The mean nearest-neighbour distance of 10 crystals that contain gallium is calculated one candidate at a time, with PET-OMat-S in UPET, until one reaches 2.51 Å within 0.03 Å.

Each candidate is listed with its known mean atomic mass:

\begin{tabular}{lrr}
\hline
candidate & structure & mean atomic mass (u) \\
\hline
GaSb & wurtzite & 95.7 \\
Al2GaIn3N6 & P3m1 & 46.0 \\
YGaPt & P-62m & 117.9 \\
Al2Ga2As3P & Pm & 56.1 \\
AlGa2InAs4 & Pm & 72.6 \\
Ga4InAs5 & I-4 & 76.8 \\
Y2GaH9 & P-3m1 & 21.4 \\
Ga3B2N5 & I-4m2 & 30.1 \\
Cr4GaTlC2 & P-6m2 & 63.3 \\
Ga2CuPt4Re & R-3m & 146.2 \\
\hline
\end{tabular}

Earlier results for crystals that contain gallium show that a higher mean atomic mass mostly goes with a larger mean nearest-neighbour distance. This guides the choice of candidates.

For Al2Ga2As3P, the first candidate, the mean nearest-neighbour distance is 2.44 Å. The value lies below the target, so AlGa2InAs4 is chosen for its higher mean atomic mass, 72.6 u. It yields 2.51 Å. This meets the target within the tolerance, so the search ends here with this crystal.